**Volume per atom among crystals of space group Pnma**

Calculations with r2SCAN+rVV10 in the unnamed code are made, one candidate after another, to find which of 11 crystals of space group Pnma reaches a volume per atom of 12.056 Å³ within 0.600 Å³.

As a guide, the table below gives the mean atomic mass, which is known for every candidate:

```
candidate,mean atomic mass (u)
MoAs,85.4
NiSi,43.4
SnSeO4,43.6
SnTeO4,51.7
Sb2Se3,96.1
BaF2,58.4
NaMnPO4,24.7
Te2C,89.1
NiGe,65.7
TiPtSi,90.3
SnSO4,35.8
```

Earlier results for crystals of space group Pnma show that those with a higher mean atomic mass mostly have a larger volume per atom. This guides the choice of candidates.

For Sb2Se3, the first candidate, the calculation yields 27.786 Å³.

Being too high, this result points to a crystal with a lower mean atomic mass. The choice falls on NiSi (43.4 u), which yields 11.815 Å³.

This crystal is the one sought, and the search concludes after two runs.